The search determines the strain along [001] under uniaxial stress at which the volume per atom of Sc2TaNbO8 (P2) reaches 11.607 Å³ to within 0.005 Å³, using r2SCAN calculations in VASP. The computed data cover only the settings -2.25, -1.5, -0.75 and 0 %.

The first run, at 0 %, gives 11.707 Å³. It is known that stretching a crystal usually gives it more volume. As the value obtained so far is too high, -1.5 % is chosen next and yields 11.639 Å³. A straight line through the last two runs reaches the target at about -2.21 %, and the nearest available setting, -2.25 %, gives 11.605 Å³. The result matches the target of 11.607 Å³ within the tolerance, so the search ends after three runs.